The search seeks, among 13 crystals of space group R-3m, one with a formation energy of −1.5516 eV/atom to within 0.0900 eV/atom, calculating each candidate in turn with HSE06 in the unnamed code.

For each candidate, the mean nearest-neighbour distance from earlier calculations is as follows.

| candidate | mean nearest-neighbour distance (Å) |
|---|---|
| NiAgO2 | 1.989 |
| Hf3N2 | 2.268 |
| NiCuO2 | 1.844 |
| VPbO2 | 2.147 |
| InCuSe2 | 2.716 |
| BaPd4O8 | 2.072 |
| NiAuO2 | 1.991 |
| Zr3Mo2 | 2.743 |
| CuScO2 | 1.903 |
| RePbF6 | 2.049 |
| Ta3Mo2 | 2.735 |
| TaPd | 2.834 |
| Pt4GeTe5 | 2.762 |

Candidates are selected according to a trend among crystals of space group R-3m: earlier results show that a larger mean nearest-neighbour distance mostly goes with a higher formation energy.

1. For Pt4GeTe5, the first candidate, the formation energy comes out as −0.2201 eV/atom.
2. The value is too high. VPbO2 is calculated next, because its mean nearest-neighbour distance of 2.147 Å is smaller. The result is −1.8490 eV/atom.
3. From the last two results, a linear estimate gives a mean nearest-neighbour distance of about 2.259 Å. The closest candidate left is Hf3N2 (2.268 Å), which gives −1.5230 eV/atom.

This crystal is therefore the one sought, and the search ends.